The task is to find, among 16 crystals that contain boron, a crystal with a mean nearest-neighbour distance of 1.565 Å, within 0.030 Å. We calculate the mean nearest-neighbour distance for one candidate after another, with CHGNet 0.3.0 in the chgnet package.

Each candidate comes with a known mean atomic mass, listed here.

| candidate | structure | mean atomic mass (u) |
|---|---|---|
| Al3BSb4 | Pmm2 | 72 |
| Ti2BC | P2_1/m | 30 |
| CrB | I4_1/amd | 31 |
| AlBN2 | Cm | 16 |
| Sc3BN4 | R-3m | 25 |
| BAs | wurtzite | 43 |
| GaBAs2 | P3m1 | 58 |
| TiB2 | P6/mmm | 23 |
| YB2 | P6/mmm | 37 |
| LuB2 | P6/mmm | 66 |
| LuBO3 | R-3c | 47 |
| Ti3SiB2 | P6_3/mmc | 32 |
| NiB | Cmcm | 35 |
| GaB2P3 | Cmc2_1 | 31 |
| FeBO3 | R-3c | 23 |
| AlBO3 | R-3c | 17 |

Earlier results for crystals that contain boron show that those with a higher mean atomic mass mostly have a larger mean nearest-neighbour distance. We use this to guide the choice of candidates.

The calculation for BAs comes first and gives 2.090 Å. That lies above the target, so we look for a lower mean atomic mass. The choice is AlBN2, whose mean atomic mass is 16 u, and the result is 1.577 Å. With this, the target of 1.565 Å is met, and the search among the crystals ends.